This section locates the biaxial strain in the (0001) plane at which the calculated density of GaSe (R3m) equals 5.342 g/cm³, within 0.010 g/cm³. All runs use LDA in SIESTA 5.4.2. No setting other than -1.2, 0, +1.2 and +2.4 % can be sampled.

The search begins at +2.4 %, with a result of 5.122 g/cm³. The value obtained so far is too low. It is known that stretching a crystal usually lowers its density, so the search moves to +1.2 % and obtains 5.192 g/cm³. A linear estimate from the last two points places the target near −1.4 %. We run the closest setting, −1.2 %, and obtain 5.345 g/cm³. The search is complete after three runs, since this value matches the target within the tolerance.